For VWS4 (single layer), we search for the biaxial strain in its plane that gives a density of states near the Fermi level of 0.470 states/eV per atom, within 0.004 states/eV per atom, using PBE as implemented in ABINIT. We compute this quantity only at -3, -1.5, 0, +1.5 and +3 %.

At -1.5 %, the calculation yields 0.526 states/eV per atom. The value exceeds the target. Since one run does not reveal the direction, we calculate a second point at 0 % and obtain 0.497 states/eV per atom. A linear estimate from the last two runs puts the target near +1.4 %, so we run at +1.5 %, the closest available setting, and obtain 0.478 states/eV per atom. We continue in the same direction to +3 %, because the last step did not go far enough, and obtain 0.467 states/eV per atom. The result meets the tolerance, and no further runs are needed.